**Setting the density of ZnTe (zinc blende) by adjusting the share of Te replaced by S**

Using PET-MAD-S 1.6+D3(BJ) in UPET 0.3.1, we look for the share of Te replaced by S that brings the density of ZnTe (zinc blende) to 4.534 g/cm³, within 0.100 g/cm³. The runs are restricted to 0, 25, 50, 75 and 100 %. No other settings can be used.

The first run, at 100 %, gives 4.199 g/cm³. With the first run at the end of the available range and its result too low, the search can only move one way. Next is 50 %, which gives 5.149 g/cm³.

On a straight line through the two most recent points, the target would be met at about 82 %. The closest available setting, 75 %, gives 4.723 g/cm³. The search ends without a match. 75 % and 100 % are adjacent settings whose results bracket 4.534 g/cm³, yet both fall outside the tolerance. 75 % comes closest, giving 4.723 g/cm³. Interpolating linearly between them puts the target at roughly 84 %.